We seek a crystal among 10 crystals of space group C2/m with a maximum zone-centre phonon frequency without LO shift of 632.53 cm⁻¹, within 20.00 cm⁻¹. The maximum zone-centre phonon frequency without LO shift is computed for one candidate at a time. The calculations use PET-OMat-S+D3(BJ) in UPET 0.3.1.

From earlier calculations we have the following mean nearest-neighbour distances.

```json
[
  {"candidate": "As2Se3", "mean nearest-neighbour distance (Å)": 2.52},
  {"candidate": "YAlInN3", "mean nearest-neighbour distance (Å)": 2.20},
  {"candidate": "GaInSe2", "mean nearest-neighbour distance (Å)": 2.58},
  {"candidate": "Y2ScGaN4", "mean nearest-neighbour distance (Å)": 2.26},
  {"candidate": "Bi2Sb4Te9", "mean nearest-neighbour distance (Å)": 3.04},
  {"candidate": "Ag2BiAsS4", "mean nearest-neighbour distance (Å)": 2.66},
  {"candidate": "GaAuBr4", "mean nearest-neighbour distance (Å)": 2.38},
  {"candidate": "ZrSeS", "mean nearest-neighbour distance (Å)": 2.59},
  {"candidate": "Bi4Sb2Te9", "mean nearest-neighbour distance (Å)": 3.06},
  {"candidate": "Bi4Se5S", "mean nearest-neighbour distance (Å)": 2.89}
]
```

Earlier results for crystals of space group C2/m show a pattern. Those with a larger mean nearest-neighbour distance mostly have a lower maximum zone-centre phonon frequency without LO shift. This guides the choice.

We start with Bi4Se5S. The result is 201.31 cm⁻¹. The value falls short of the target. We pick a smaller mean nearest-neighbour distance. YAlInN3 has 2.20 Å and yields 625.54 cm⁻¹. This crystal meets the target of 632.53 cm⁻¹. The search stops here.